# Which thickness of a film with (100) faces gives Mg3Zn2O5 (C2/m) the wanted electron affinity

For Mg3Zn2O5 (C2/m), we vary the thickness of a film with (100) faces and calculate the electron affinity with PBE in VASP until it meets 4.048 eV, within 0.008 eV. Our setup supports runs at 4.4, 8.7, 13.1 and 17.5 Å only.

At 4.4 Å, the first calculation yields 4.072 eV. Because the first run already sits at an extreme setting and its value is too high, the search can only move in one direction. The next run takes 8.7 Å and yields 4.045 eV. With the result inside the tolerance around the target of 4.048 eV, the search finishes after two runs.